**Screening of crystals of three elements for a given effective hole mass**

We looked for an effective hole mass of 2.13 mₑ, within 0.07 mₑ, among 10 crystals of three elements. One candidate at a time was calculated with PBE+D3 in VASP. The crystal structures had been relaxed beforehand with a different method, PBEsol.

The table below lists the band gap of each candidate, taken from earlier calculations.

| candidate | structure | band gap (eV) |
|---|---|---|
| Sr3SbCl3 | Pm-3m | 1.56 |
| AlInS3 | R3c | 1.67 |
| K2Na3Cl5 | I4/mmm | 4.97 |
| LaAlO3 | Imma | 3.83 |
| Al4GaAs5 | I-4 | 1.47 |
| BaCaF4 | R-3m | 6.57 |
| Rb4HCl3 | P4/mmm | 3.28 |
| ZnSiN2 | R-3m | 2.31 |
| Sr3NCl3 | Pm-3m | 1.15 |
| Al4AsP3 | Amm2 | 1.33 |

In earlier results for crystals of three elements, crystals whose band gap is larger mostly have a larger effective hole mass. We rely on this trend when selecting candidates.

We started with AlInS3, which gave 0.67 mₑ. The value was too low. The next candidate, LaAlO3, has a larger band gap of 3.83 eV, and it gave 1.56 mₑ. Drawing a straight line through the last two results gives a band gap of about 5.21 eV for the target. We chose K2Na3Cl5, at 4.97 eV, and obtained 2.18 mₑ. The target was reached with K2Na3Cl5, at 2.18 mₑ.